The search covers 10 crystals that contain boron, looking for a band gap of 0.5 eV within 0.1 eV, and each candidate is calculated individually with PBEsol in VASP. The mean atomic mass, known beforehand for all candidates, is given in the table below.

| candidate | structure | mean atomic mass (u) |
|---|---|---|
| Ti2MoB6 | R-3m | 29 |
| GaBO3 | R-3c | 26 |
| B3PC6N2 | P1 | 14 |
| ScIn3B2N6 | Cm | 41 |
| LuAl2BO6 | R32 | 34 |
| NbMoB4 | Immm | 39 |
| InGeB | P6_3/mmc | 66 |
| InB2PN2 | Imm2 | 33 |
| GaB2N3 | Imm2 | 22 |
| Ta2MoB6 | R-3m | 58 |

The choice of candidates is guided by earlier results for crystals that contain boron, in which a higher mean atomic mass has mostly gone together with a smaller band gap. For the first candidate, GaB2N3, the calculated band gap is 2.8 eV. The result is too high, so a crystal whose mean atomic mass is higher comes next. That is ScIn3B2N6 (41 u), which gives 0.5 eV. Since this meets the target value 0.5 eV, the search is finished.